The mean nearest-neighbour distance of Ba2TiSnO6 (P4/mmm) as a function of biaxial strain in the (110) plane: work so far

At which biaxial strain in the (110) plane does Ba2TiSnO6 (P4/mmm) reach a mean nearest-neighbour distance of 2.1535 Å, within 0.0020 Å? We settle this with rigid-ion Morse calculations done in LAMMPS. We can run the calculation at -3, -1.5, 0, +1.5 and +3 %, but not at settings between these values.

At 0 %, the starting point, the result is 2.1731 Å. Our current value was too high. Physics helps here: stretching a crystal usually moves its atoms apart. That fixes the side of the next setting, −1.5 %, and the run there gave 2.1547 Å. That meets the target of 2.1535 Å within the tolerance, which ends the search after two runs.